### The maximum zone-centre phonon frequency without LO shift across crystals that contain hafnium: finding a match

The task is to find, among 9 crystals that contain hafnium, a crystal whose maximum zone-centre phonon frequency without LO shift is 628.85 cm⁻¹ to within 9.00 cm⁻¹. Each candidate is calculated in turn with PET-OMat-S, using UPET.

The following table shows the volume per atom for each candidate, as obtained in earlier calculations.

| candidate | structure | volume per atom (Å³) |
|---|---|---|
| HfCrSiC | R3m | 13.26 |
| ZrHfCN | Pm | 12.36 |
| Hf2RuN3 | I4/mmm | 11.24 |
| HfV2WO8 | P2 | 12.96 |
| ZrHfTi2Cr8 | P3m1 | 14.19 |
| HfNbCo4Si4 | Cmmm | 13.12 |
| Hf2TaC3 | Immm | 12.03 |
| HfTa2C3 | P-3m1 | 11.61 |
| SrHfO3 | cubic perovskite | 14.17 |

Since earlier results for crystals that contain hafnium show that those with a larger volume per atom mostly have a lower maximum zone-centre phonon frequency without LO shift, we let the volume per atom guide our choice.

We begin the search with ZrHfCN, obtaining a maximum zone-centre phonon frequency without LO shift of 648.73 cm⁻¹. The result lies above the target. Following the rule of thumb, we pick a crystal whose volume per atom is larger, namely HfV2WO8 (12.96 Å³), and obtain 854.43 cm⁻¹. Against our expectation, the result for HfV2WO8 moved away from the target, a reminder that the volume per atom is only a rough guide. The search continues. Because the value is above the target, we look for a larger volume per atom and take ZrHfTi2Cr8 (14.19 Å³). Its result is 361.95 cm⁻¹. From the last two results, a linear estimate gives a volume per atom of roughly 13.52 Å³. Among the candidates left, HfCrSiC is nearest with 13.26 Å³. The result is 625.32 cm⁻¹. This matches the target of 628.85 cm⁻¹, so the search stops after four runs.